# Finding the thickness of a film with (11-20) faces that gives CrAuO2 (R-3m) a target mean nearest-neighbour distance

For CrAuO2 (R-3m), I want the thickness of a film with (11-20) faces that puts the mean nearest-neighbour distance at 1.994 Å, within 0.001 Å. The runs use PET-OMat-S in UPET. Runs were possible only at 4.6, 6.1, 7.6 and 9.1 Å, so the answer is limited to these settings.

Starting at 6.1 Å, I get 1.974 Å. The result lies below the target, but the direction is not yet clear from one run, so I try 9.1 Å. That gives 1.994 Å. It meets the target of 1.994 Å within the tolerance, so I made no further runs.